Among 15 crystals that contain niobium, the target is a shear modulus of 86 GPa to within 6 GPa. Calculations use PET-OMAD-S in UPET 0.3.1 and treat one candidate at a time. Values of formation energy from earlier calculations are available for all candidates and are shown in the following table.

| candidate | structure | formation energy (eV/atom) |
|---|---|---|
| TiNb2B6 | R-3m | -0.911 |
| TiNbIr6 | P-6m2 | -0.661 |
| Nb3V3As2 | R32 | -0.385 |
| Ti2Nb2MoN5 | Cm | -1.323 |
| Ti3NbSi2Ge2 | Pmmm | -0.511 |
| Ta3NbCN3 | Cm | -0.675 |
| Ti2Nb2CN3 | P4mm | -1.413 |
| ScNbSi2Te8 | Cm | -0.374 |
| Nb3Al2W3 | R32 | -0.102 |
| Ti3Nb2CN4 | R3m | -1.469 |
| TaNb3V2N6 | P-62m | -1.330 |
| HfNbWC3 | P3m1 | -0.537 |
| TaNb4C5 | R-3m | -0.641 |
| Nb6SnSb | Pm-3 | -0.277 |
| NbZn3 | Cu3Au type | -0.183 |

The search draws on a trend seen earlier for crystals that contain niobium: a higher formation energy mostly comes with a lower shear modulus.

For ScNbSi2Te8, the first candidate, the shear modulus comes out at 20 GPa. Below target, so the search moves to TiNb2B6, with a lower formation energy (-0.911 eV/atom), and obtains 207 GPa. Joining the last two results by a straight line gives a formation energy of roughly -0.564 eV/atom. Among those left, HfNbWC3 is nearest at -0.537 eV/atom. It yields 160 GPa. That is too high, so a crystal with a higher formation energy comes next: Nb3V3As2, with a formation energy of -0.385 eV/atom. It gives 85 GPa. The search therefore ends: this is the crystal sought.